Using LDA in the unnamed code, we calculate the band gap of 10 crystals that contain oxygen one by one until we find a band gap of 2.1 eV within 0.2 eV.

For each candidate we already have the mean atomic mass, which is shown here.

| candidate | mean atomic mass (u) |
|---|---|
| Ga2O3 (Cmcm) | 37.49 |
| CaPd3O4 (Pm-3n) | 52.92 |
| Al2O3 (Pnnm) | 20.39 |
| SiO2 (rutile) | 20.03 |
| SiO2 (C222_1) | 20.03 |
| SrO2 (Pnma) | 39.87 |
| Rb3ClO (Pm-3m) | 61.57 |
| SrTiO3 (I4/mcm) | 36.70 |
| Na2CrO4 (Cmcm) | 23.14 |
| CoO (R-3m) | 37.47 |

Among crystals that contain oxygen, a higher mean atomic mass has so far mostly gone with a smaller band gap. This guides the choice of the next candidate.

Starting with Al2O3, we find a band gap of 3.5 eV. That is too high, so the next candidate has a higher mean atomic mass: SrTiO3, with 36.70 u. It gives 2.0 eV. We have found the crystal we were looking for, after two runs.